Which of 10 crystals of space group R3 had a volume per atom of 10.31 Å³, within 0.09 Å³? We calculated one candidate after another with BLYP in SIESTA. The known mean atomic mass of all candidates is given below.

```
candidate   mean atomic mass (u)
Sc3BiO6                       44
HfTiAlCuO6                    41
Mn2NiSnO6                     38
Mn2CoSnO6                     38
Al3BiO6                       39
Na2TaNbO6                     42
LaGa2BiO6                     58
Mn2CdSnO6                     44
Hf2AlCuO6                     54
V3CrO6                        30
```

The choice was guided by earlier results for crystals of space group R3: a higher mean atomic mass mostly went with a larger volume per atom.

We started with Hf2AlCuO6, which gave 11.64 Å³. This was too high, so the next candidate had a lower mean atomic mass: Sc3BiO6, at 44 u. It gave 13.47 Å³. For Sc3BiO6, the value went the wrong way, which showed that the mean atomic mass was not the only factor. We carried on. To bring the value down, we picked V3CrO6, with a lower mean atomic mass of 30 u, and obtained 10.32 Å³. With this result the crystal was identified, and the search was complete.